Finding a wanted density among crystals that contain selenium

The question is which of 11 crystals that contain selenium has a density of 6.7 g/cm³, within 0.2 g/cm³. I calculated the density for one candidate at a time, with MACE-MPA-0 in MACE. For all candidates, the mean atomic mass is known beforehand:

\begin{tabular}{lrr}
\hline
candidate & structure & mean atomic mass (u) \\
\hline
ZnPd5Se & P4/mmm & 96.64 \\
CdPbSe2 & R-3m & 119.39 \\
CaSeO4 & P6\_222 & 30.51 \\
Zr2HfSnSe8 & I-4 & 92.62 \\
In2CuSbSe2 & I-4m2 & 95.48 \\
BaPSe3 & P2\_1/c & 81.04 \\
MgZn5Se6 & P3m1 & 68.75 \\
Mg2ZnSe2S & I-4m2 & 50.67 \\
Zn4CdSeS4 & R3m & 58.11 \\
In2CdTe2Se2 & Ama2 & 107.88 \\
NaBiSe2 & Fd-3m & 97.48 \\
\hline
\end{tabular}

Earlier results tell us something about crystals that contain selenium. When the mean atomic mass is higher, the density is mostly higher too. I relied on that. The first candidate is CaSeO4. Its density comes out as 2.9 g/cm³. The value is too low. Next came BaPSe3, with a higher mean atomic mass of 81.04 u. That gives 4.4 g/cm³. The result is below the target. I moved to a crystal with a higher mean atomic mass, In2CdTe2Se2 with 107.88 u. It comes out at 5.3 g/cm³. This falls short. CdPbSe2 has a higher mean atomic mass, 119.39 u, so I tried it next. It gives 7.4 g/cm³. I stopped the search after four runs without a match. We were aiming for 6.7 g/cm³. The results and the search rule put the wanted mean atomic mass between 107.88 u and 119.39 u. No candidate left untried has a mean atomic mass in that window. The closest was CdPbSe2, with 7.4 g/cm³.